Calculations with HSE06 in VASP search 11 crystals of space group P3m1 that contain nitrogen for a band gap of 2.4 eV, within 0.1 eV, one candidate at a time. Before these calculations, the crystal structures had been relaxed with PBEsol. Each candidate's mean atomic mass is known in advance, as the following table shows.

| candidate | mean atomic mass (u) |
|---|---|
| Al4GaBN6 | 22.71 |
| Sc3Ga2InN6 | 39.43 |
| Nb4WCN4 | 62.35 |
| Al2GaInN4 | 36.82 |
| ScAl2InN4 | 33.72 |
| YIn4B3N8 | 43.29 |
| AlIn2N3 | 49.77 |
| MgSiN2 | 20.10 |
| In3AsPN | 77.39 |
| Ga3InN4 | 47.50 |
| AlBAsN | 31.68 |

Earlier results for crystals of space group P3m1 that contain nitrogen show that those with a higher mean atomic mass mostly have a smaller band gap, and this guides the choice of the next candidate.

First in line is AlIn2N3, with a calculated band gap of 1.4 eV. To raise the result, the next candidate is Al2GaInN4, whose mean atomic mass of 36.82 u is lower. It gives 2.3 eV. This crystal is the one the search looks for, so the search ends.